### Screening crystals that contain aluminium by volume per atom

Here the question is which of 8 crystals that contain aluminium reaches a volume per atom of 27.49 Å³, within 0.70 Å³. We answer it by calculating one candidate after another with MACE-MPA-0+D3(BJ) in MACE.

The known mean atomic mass of the candidates is collected in the following table.

| candidate | structure | mean atomic mass (u) |
|---|---|---|
| AlGa2Sb3 | P3m1 | 88.6 |
| Mg4NbAlO8 | I-4 | 24.7 |
| AlN | P6_3/mmc | 20.5 |
| Li3AlGa2O6 | C2/m | 23.6 |
| AlGa2P3 | P3m1 | 43.2 |
| AlGa2As3 | P3m1 | 65.2 |
| AlIn5N6 | P31m | 57.1 |
| AlIn3As4 | P3m1 | 83.9 |

For crystals that contain aluminium, earlier results link a higher mean atomic mass to a larger volume per atom in most cases, and the search relies on this link. The first candidate is AlN, and its volume per atom is 9.67 Å³. Since the value is too low, the search moves to AlGa2Sb3, whose mean atomic mass is higher at 88.6 u. Its result is 28.77 Å³. A straight line through the last two results puts the target at a mean atomic mass of about 84.0 u. Of the candidates left, AlIn3As4 comes nearest with 83.9 u, and it gives 27.10 Å³. This matches the target of 27.49 Å³, and the search stops after three runs.